Here's a search for the strain along [0001] under uniaxial stress at which InAlN2 (R-3m) has a band gap of 1.305 eV (tolerance 0.010 eV). All runs are PBE, done in CP2K 2026.2. We can only run at 0, +0.75, +1.5 and +2.25 %, which means the closest match among those is the best we can report.

First run: 0 %, giving 1.567 eV. Since the first run used an extreme setting and its value was too high, the search can only move one way from there. The next run, with +1.5 %, gave 1.411 eV. Drawing a straight line through the last two results puts the target at roughly +2.52 %. The closest available setting, +2.25 %, gives 1.307 eV. This one is inside the tolerance, which ends the search.